### Selecting from crystals that contain gallium by effective electron mass

The question is which of 11 crystals that contain gallium has an effective electron mass of 0.213 mₑ, within 0.020 mₑ. The effective electron mass is calculated for one candidate at a time with GLLB-SC in GPAW. The crystal structures had been relaxed with r2SCAN before these calculations.

For each candidate, the band gap is already known from earlier calculations:

| candidate | band gap (eV) |
|---|---|
| Ga2Se3 (Pnma) | 2.292 |
| GaPO4 (I-4) | 8.513 |
| ZnGa2Se4 (I-4) | 2.602 |
| Ga2PbTe4 (Cccm) | 1.385 |
| Ga2Se3 (Cc) | 2.235 |
| GaAs (wurtzite) | 0.964 |
| Al2GaInP4 (Pm) | 2.539 |
| LiGaTe2 (I-42d) | 2.807 |
| AlGaIn2AsP3 (Amm2) | 1.518 |
| Ga3As2P (Cc) | 1.613 |
| ZnGa2S4 (I-4) | 3.992 |

In earlier results for crystals that contain gallium, the effective electron mass is mostly larger where the band gap is larger. This is used to choose the next candidate. The search opens with Ga3As2P, which gives 0.073 mₑ. This is too low, so a crystal with a larger band gap is next: ZnGa2Se4, with 2.602 eV. It gives 0.162 mₑ. According to a straight line through the last two points, a band gap of about 3.169 eV should meet the target. The closest remaining choice, LiGaTe2 at 2.807 eV, gives 0.545 mₑ. No remaining candidate has a band gap between 2.602 eV and 2.807 eV, which is where the results so far and the guiding rule put the wanted crystal. The search therefore ends without finding it. The nearest value was 0.162 mₑ, obtained for ZnGa2Se4.